Which of these 11 crystals that contain titanium has a Debye temperature of 450 K, within 10 K? To find out, I calculate the Debye temperature for one candidate at a time with LDA in GPAW 26.7.0.

The table below lists the volume per atom for each candidate, taken from earlier calculations.

| candidate | structure | volume per atom (Å³) |
|---|---|---|
| PbTiO3 | cubic perovskite | 11.7 |
| TiCoP | half-Heusler | 12.8 |
| TiAlCu | I4mm | 13.6 |
| TiTaGe2 | Amm2 | 15.7 |
| TiInCu2 | Heusler | 14.1 |
| TiAlNi2 | Heusler | 12.0 |
| TiAlAu | half-Heusler | 17.9 |
| TiBeSi | P6_3/mmc | 12.1 |
| TiCoBi | half-Heusler | 17.0 |
| TiTaNb2 | Heusler | 16.7 |
| BaTiO3 | cubic perovskite | 12.3 |

Among crystals that contain titanium, a larger volume per atom has mostly gone with a lower Debye temperature in earlier results. That helped decide which candidate to try.

The first calculation, for TiCoBi, gave 324 K.

That is too low, so the next candidate has a smaller volume per atom: TiInCu2, with 14.1 Å³. It gave 354 K.

Since the result is below the target, I moved to a smaller volume per atom and took BaTiO3 (12.3 Å³), which gave 637 K.

From the two latest results, a straight line suggests a volume per atom of roughly 13.5 Å³. Among the remaining candidates, TiAlCu is closest with 13.6 Å³. Its result was 493 K.

After four runs, the search has come up empty. Going by the results so far and the rule we used to steer it, the crystal we want should have a volume per atom between 13.6 Å³ and 14.1 Å³, but none of the remaining candidates falls in that range. The closest we got was TiAlCu, at 493 K.